This entry searches 11 crystals that contain antimony for one with a shear modulus of 33.6 GPa, within 2.0 GPa. Candidates are calculated one by one with PET-OMAD-S in UPET 0.3.1. The volume per atom of each candidate is known from earlier calculations. The table lists them.

| candidate | structure | volume per atom (Å³) |
|---|---|---|
| AlGa2In3Sb6 | C2 | 31.58 |
| Cs2AgSbI6 | P4/mmm | 42.12 |
| Hf2Be2AlSb | P-6m2 | 16.12 |
| Ga3In2Sb3N8 | Pm | 14.85 |
| NaSb3O9 | P6/mmm | 14.43 |
| Al2SbAs | Cm | 25.86 |
| Li2YSbTe3Se | Pm | 26.34 |
| Sn5Sb | Cm | 27.07 |
| CoSbS | P2_13 | 15.92 |
| NbRuSb | half-Heusler | 19.12 |
| AlGa3SbAs2P | Pm | 23.42 |

For crystals that contain antimony, earlier results indicate that the shear modulus is mostly lower where the volume per atom is larger. The search uses this to decide which candidate to try.

The search starts with NaSb3O9. The result is 61.4 GPa. Too high. Next is a crystal with a larger volume per atom, AlGa3SbAs2P at 23.42 Å³. Result: 34.5 GPa. This is the one that was looked for, with the target of 33.6 GPa met.